I looked for the pressure at which the density of CuH4C5SN3 (P2_1) comes to 2.40 g/cm³, within 0.02 g/cm³, using PBE+D3 in SIESTA 5.4.2. The setup allows runs at 0, 2, 4 and 6 GPa and at no other settings.

I started at 0 GPa, which gives 2.08 g/cm³. The value so far is too low. Since pressure raises the density, the next run was 4 GPa, which gave 2.39 g/cm³. This lies within the tolerance of the target, which ends the search.